The shear modulus across crystals that contain aluminium: a search for one value

Which of 15 crystals that contain aluminium has a shear modulus of 83.4 GPa, within 4.0 GPa? We calculate the shear modulus with SevenNet-l3i5+D3(BJ) in SevenNet 0.13.0, one candidate at a time.

Previous calculations supply the formation energy for all candidates, which the table shows.

```
candidate   structure  formation energy (eV/atom)
ScAlCu2O4        P2/m                       -2.19
AlInO3            R3m                       -2.34
AlB5As6         P-6m2                        0.61
ScAlGa2S6          R3                       -1.11
Zn2AlIn3O8       R-3m                       -1.81
Al5AsP4           R3m                       -0.56
ScAlGa2O6          R3                       -2.60
Al3In2As5          C2                       -0.33
ScAlO3             R3                       -3.29
Sc3AlInN5          Cm                       -1.45
LaAl2BiO6      P4/mmm                       -2.79
Al3InP2O10         P1                       -2.50
Al2PO5            P-1                       -2.53
AlGaIn6N8          Pm                       -0.23
ScAlCu2O4        C2/m                       -2.19
```

Earlier results for crystals that contain aluminium show that those with a higher formation energy mostly have a lower shear modulus. We use this to guide the choice.

1. We begin the search with ScAlCu2O4 (C2/m) and obtain 53.7 GPa.
2. We need a higher value, so we choose ScAlO3, with a lower formation energy of -3.29 eV/atom. Its result is 95.3 GPa.
3. Joining the last two results with a straight line, we expect the target near a formation energy of -2.98 eV/atom. The nearest candidate left is LaAl2BiO6, with -2.79 eV/atom. It yields 114.4 GPa.
4. Against the rule of thumb, LaAl2BiO6 leaves us further from the target, which shows the limits of the formation energy as a guide. Since the value lies above the target, we move to a higher formation energy and take AlInO3, at -2.34 eV/atom. It yields 82.3 GPa.

That value matches the target, 83.4 GPa, and the search ends after four runs.